Searching among crystals that contain tin for a crystal with a chosen effective electron mass

The search covers 8 crystals that contain tin and looks for an effective electron mass of 0.7 mₑ, allowing 0.1 mₑ. Candidates are calculated singly with PBE, using SIESTA 5.4.2.

For each candidate, the minimum direct gap is known from previous calculations. The values are as follows.

\begin{tabular}{lrr}
\hline
candidate & structure & minimum direct gap (eV) \\
\hline
TiGe2SnO6 & P4/mmm & 1.82 \\
GeSn2N4 & P2\_1/m & 0.31 \\
MgZnSnO3 & P3m1 & 1.22 \\
ZnSi2SnO7 & C2 & 2.78 \\
SnPbBi2O6 & R-3 & 1.58 \\
Ge2SnN4 & Pm & 0.66 \\
CaSnB2O6 & R-3 & 3.91 \\
K2Sn2O3 & R-3m & 1.29 \\
\hline
\end{tabular}

Among crystals that contain tin, earlier results show that those with a larger minimum direct gap mostly have a larger effective electron mass. This guides the choice of the next candidate.

1. The first candidate is GeSn2N4, whose effective electron mass comes out as 0.1 mₑ.
2. This is too low, so the next candidate should have a larger minimum direct gap. The choice is CaSnB2O6, whose minimum direct gap is 3.91 eV, and it gives 0.7 mₑ.

With this value the crystal meets the requirement, and no further candidates need to be calculated.